Goal of this search: a change in volume per atom of −2.4 % for BaNaNbBiO6 (F-43m), with a tolerance of 0.3 %. The setting varied is pressure. Calculations use r2SCAN in VASP 6.6.1. The choice of settings is fixed. Calculations can be done at 4, 8, 12 and 16 GPa, and at no other values.

At 8 GPa, the first run gives −4.9 %. That is too low. One run does not show which way to go. So a second run follows at 16 GPa. It gives −8.7 %.

By a straight line through the last two points, the target lies at about 2.7 GPa. The run at 4 GPa, the nearest setting, gives −2.6 %. This is within the tolerance. The search ends.